Goal: find which of 9 crystals of space group R-3m has a volume per atom of 38.7 Å³, within 0.6 Å³. We calculate the volume per atom one candidate at a time with PET-OMat-S in UPET.

For guidance we list the known mean atomic mass of each candidate:

```json
[
  {"candidate": "HfSnS4", "mean atomic mass (u)": 70.91},
  {"candidate": "Ba2PBr", "mean atomic mass (u)": 96.38},
  {"candidate": "Ce2Zn17", "mean atomic mass (u)": 73.25},
  {"candidate": "Sr4Se3S", "mean atomic mass (u)": 77.43},
  {"candidate": "PtSn3S8", "mean atomic mass (u)": 67.31},
  {"candidate": "Sc2SeS", "mean atomic mass (u)": 50.24},
  {"candidate": "Al4Pb", "mean atomic mass (u)": 63.03},
  {"candidate": "LaNi2Si", "mean atomic mass (u)": 71.10},
  {"candidate": "LiNbN2", "mean atomic mass (u)": 31.96}
]
```

Within crystals of space group R-3m, earlier results show that a higher mean atomic mass mostly means a larger volume per atom. The search relies on this rule for these crystals only.

Sr4Se3S goes first, with a volume per atom of 30.4 Å³. We need a higher value and turn to Ba2PBr, with a higher mean atomic mass of 96.38 u. It returns 38.4 Å³. The result meets the target of 38.7 Å³, so this crystal is the answer.